# The electron affinity of films with (10-10) faces that contain nitrogen: looking for a target value

The question in this section is which of 16 films with (10-10) faces that contain nitrogen has an electron affinity of 3.3 eV, to within 0.1 eV. The electron affinity was calculated one candidate at a time with HSE06@PBE in GPAW. Before these calculations, the structures were relaxed using a different method, PBEsol.

The table below lists the band gap of each candidate, taken from earlier calculations.

```
candidate          crystal structure                     film  band gap (eV)
Ga5InN6(10-10)                  P31m                    9.7 Å          2.640
AlGa5N6(10-10)                  P31m                   14.3 Å          3.410
AlGa3In2N6(10-10)               P31m                    4.9 Å          1.854
GaIn3N4(10-10)                     –  12 Å, Ga at the surface          0.885
Ca2HN(10-10)                   P-3m1                    6.0 Å          2.954
Ga3As2N(10-10)                     –   10 Å, N at the surface          0.484
Ga4BN5(10-10)                      –   14 Å, B at the surface          3.195
Ga2InN3(10-10)                     –   8 Å, In at the surface          1.281
Al3GaIn2N6(10-10)                  –   9 Å, In at the surface          2.094
ZrCdN2(10-10)                   R-3m                    3.8 Å          1.016
AlIn3N4(10-10)                     –  12 Å, Al at the surface          1.127
Ga4InN5(10-10)                     –  14 Å, In at the surface          1.580
GaN(10-10)                  wurtzite                   13.8 Å          2.876
BN(10-10)                   wurtzite                    4.4 Å          5.527
Li3N(10-10)                   P6/mmm                    9.4 Å          1.863
AlIn5N6(10-10)                  P31m                   15.6 Å          1.354
```

The choice of candidates was guided by earlier results for films with (10-10) faces that contain nitrogen, in which a larger band gap is mostly accompanied by a smaller electron affinity.

The first candidate is Al3GaIn2N6(10-10), and its electron affinity comes out as 3.8 eV. As this is too high, a crystal with a larger band gap was needed, and GaN(10-10), at 2.876 eV, gives 3.7 eV. The value is above the target, so the next candidate has a larger band gap. This is Ga4BN5(10-10) (3.195 eV), which gives 3.5 eV. A linear estimate based on the last two results suggests a band gap of about 3.514 eV. Of the remaining crystals, AlGa5N6(10-10) (3.410 eV) lies nearest to this, and its result is 3.4 eV. The result is within the tolerance of the target, which means this is the crystal being looked for. The search took four runs.